**Setting the density of Si5SnC6 (P3m1) by biaxial strain in the (0001) plane**

The goal is the biaxial strain in the (0001) plane at which Si5SnC6 (P3m1) has a density of 3.912 g/cm³, to within 0.008 g/cm³. Each run uses PET-OMat-S in UPET. Only 0, +0.75, +1.5 and +2.25 % are open to calculation.

Start at 0 %. This gives 4.017 g/cm³. The result is too high, and stretching a crystal usually lowers its density. So +0.75 % is the next setting. It yields 3.964 g/cm³. A linear estimate from the last two points gives about +1.49 %. We run the closest available setting, +1.5 %, and get 3.912 g/cm³. This meets the target, 3.912 g/cm³, within the tolerance. The search took three runs.